## Finding the biaxial strain in the (100) plane that gives SiGeN2O (P2_1) the wanted strain normal to the plane

At which biaxial strain in the (100) plane does the strain normal to the plane of SiGeN2O (P2_1) come to -0.531 %, within 0.100 %? Calculations with PBE in VASP answer this. Runs can only be set up at the following settings: -2, -1, +1 and +2 %.

We start at +2 % and obtain -1.157 %. So far the result is too low, and it is known that a crystal that is stretched in a plane usually gets thinner across it. The search therefore continues with -1 % and obtains 0.566 %. From a linear estimate based on the last two runs, the target lies near +0.9 %. The closest setting we can use is +1 %, giving -0.569 %. That is close enough to -0.531 % to lie within the tolerance, so the search stops after three runs.